This section finds the share of S replaced by Se that gives InS (R-3m) a lattice parameter a of 3.9313 Å. The tolerance is 0.0200 Å. HSE06+D3 calculations in VASP are used. The available settings are 0, 12.5, 62.5, 87.5 and 100 %. No other settings can be run.

We start at 62.5 %. The result is 3.9747 Å.

This is too high. One run does not show which way to go, so a second run is made at 87.5 %. It gives 4.0150 Å.

Drawing a straight line through the last two results gives about 36 %. At 12.5 %, the nearest setting, the result is 3.8989 Å.

12.5 % and 62.5 % are neighbours, and the target of 3.9313 Å falls between their results. Neither is within the tolerance. No setting meets the target. The nearest result is 3.8989 Å, from 12.5 %. Linear interpolation puts the target at about 34 %.